For AlN (wurtzite), the biaxial strain in the (0001) plane is varied until the minimum direct gap is within 0.02 eV of 3.87 eV. The runs use PBEsol in GPAW. Only the following settings can be computed: -1, -0.5, 0, +0.5 and +1 %.

At 0 %, the first calculation gives 4.06 eV.

The result lies above the target. With only one run the trend is unknown, so +1 % is tried next and gives 3.86 eV.

The run at +1 % gives 3.86 eV, which meets the target of 3.87 eV after two runs.